At what biaxial strain in the (001) plane does SbTe4 (P4/mcc) have a density of 6.192 g/cm³, within 0.020 g/cm³? Calculations with PET-OMat-S in UPET answer this. The data cover the settings -2.25, -1.5, -0.75 and 0 % and no others.

The first run, at -1.5 %, gives 6.314 g/cm³. It is known that stretching a crystal usually lowers its density. With the current value too high, the next run uses -0.75 % and yields 6.239 g/cm³. A straight line through the last two runs reaches the target at about -0.28 %. The nearest available setting is 0 %, which gives 6.162 g/cm³. Between -0.75 % and 0 %, which are neighbours among the available settings, the result passes through 6.192 g/cm³, yet neither run lands within the tolerance. The search ends with 0 % as the closest, at 6.162 g/cm³. Interpolating linearly gives about -0.29 %.